## Search among films that contain silicon for a target ionisation energy

Among 12 films that contain silicon, an ionisation energy of 7.5 eV, within 0.1 eV, is sought. Each candidate is calculated in turn with LDA in GPAW. Earlier calculations give the band gap for each candidate, as follows.

| candidate | crystal structure | film | band gap (eV) |
|---|---|---|---|
| SiGeSnN4(010) | P2_1/m | 7.8 Å | 0.20 |
| NaAlSi(100) | P4/nmm | 4.1 Å | 0.32 |
| Si2GeC(100) | Pmn2_1 | 10.1 Å | 0.28 |
| Sc2Si2O7(110) | C2/m | 10.1 Å | 4.27 |
| HfSiC2(11-20) | P3m1 | 10.0 Å | 1.33 |
| SiGe(110) | zinc blende | 3.9 Å, H-capped | 2.08 |
| MgSiO3(001) | Pnma | 7.1 Å | 3.47 |
| Si3Ge(11-20) | P3m1 | 5.8 Å, H-capped | 2.02 |
| Si4Ge3C(010) | Cm | 3.7 Å | 0.72 |
| SiO2(110) | P4_12_12 | 10.5 Å | 2.73 |
| Si6PN5O3(110) | – | 14 Å, P at the surface | 1.87 |
| Si2Ge2SnC(11-20) | P3m1 | 3.8 Å | 0.59 |

For films that contain silicon, earlier results link a larger band gap to a higher ionisation energy in most cases. The choice follows this rule.

First candidate: NaAlSi(100). Its ionisation energy comes out as 3.4 eV. The value lies below the target, so Sc2Si2O7(110) is chosen for its larger band gap, 4.27 eV. It yields 7.5 eV. That is close enough to the target, and this crystal is the one looked for.